**Screening crystals that contain aluminium by density**

Calculations with PBE in VASP 6.6.1, made for one candidate at a time, are to find which of 12 crystals that contain aluminium has a density of 4.5 g/cm³, within 0.1 g/cm³.

The candidates and their known mean atomic masses are as follows.

| candidate | structure | mean atomic mass (u) |
|---|---|---|
| AlNi | Pnma | 42.8 |
| BaScAlB2O7 | R3 | 28.6 |
| AlF3 | ReO3 type | 21.0 |
| Al2Ga3As3P2 | R3m | 55.0 |
| YSc6AlN8 | Fm-3m | 31.1 |
| NaLaAl2As2 | Pm | 61.0 |
| GaAlP2 | F-43m | 39.7 |
| ZrAl2Sn | Pmm2 | 66.0 |
| Al4CoNi3 | R3 | 42.9 |
| Al2Ga3Sb3N2 | R3m | 65.6 |
| AlCu | WC type | 45.3 |
| TaAl2Ni | I4/mmm | 73.4 |

The choice of candidates rests on earlier results for crystals that contain aluminium: in these, a higher mean atomic mass usually comes with a higher density. The calculation for the first candidate, AlCu, yields 5.5 g/cm³. To bring the value down, a crystal with a lower mean atomic mass is needed. YSc6AlN8, with 31.1 u, gives 4.5 g/cm³. The result agrees with 4.5 g/cm³ within the tolerance, which identifies this crystal as the one sought.